## Which of the crystals that contain gallium came closest to the wanted minimum direct gap

Which of 16 crystals that contain gallium had a minimum direct gap of 1.86 eV, within 0.08 eV? To find out, we calculated the minimum direct gap of one candidate at a time, using MS2 in GPAW. We did not relax the structures in this step. They had already been relaxed with r2SCAN. The mean atomic mass of each candidate was known beforehand and is listed below.

| candidate | mean atomic mass (u) |
|---|---|
| NaGaSe2 (R-3m) | 63 |
| Al3GaIn2Sb6 (P3m1) | 93 |
| AlGa2BN4 (Pm) | 29 |
| LuAlGa2S6 (R3) | 53 |
| GaSb (zinc blende) | 96 |
| AlGaAsP (R3m) | 51 |
| GaBP2 (P3m1) | 36 |
| Ga8AsP7 (Cm) | 53 |
| AlGaAg2Te4 (I-4) | 103 |
| AlGaInAs3 (Imm2) | 73 |
| AlGa3P4 (Cm) | 45 |
| AlGa4As5 (R3m) | 68 |
| ZnGaCuSe3 (Cm) | 73 |
| GaB2SbP2 (P3m1) | 46 |
| AlGaCu2O4 (C2/m) | 36 |
| GaSb (wurtzite) | 96 |

Among crystals that contain gallium, a higher mean atomic mass had mostly gone together with a smaller minimum direct gap in earlier results. This pattern helped us decide which candidate to try.

The first candidate was Al3GaIn2Sb6, and its minimum direct gap came out as 0.20 eV. Too low. We moved to a crystal with a lower mean atomic mass and chose AlGa3P4, at 45 u. Its result was 2.23 eV. We were above the target. Following the rule of thumb, we tried LuAlGa2S6, whose mean atomic mass of 53 u is higher. The result was 1.56 eV. From a linear estimate through the last two points, the target lay near a mean atomic mass of 49 u. The nearest candidate left was AlGaAsP, with 51 u. Its result was 1.78 eV. The value lay within the tolerance, so this crystal was the one, and the search was complete after four runs.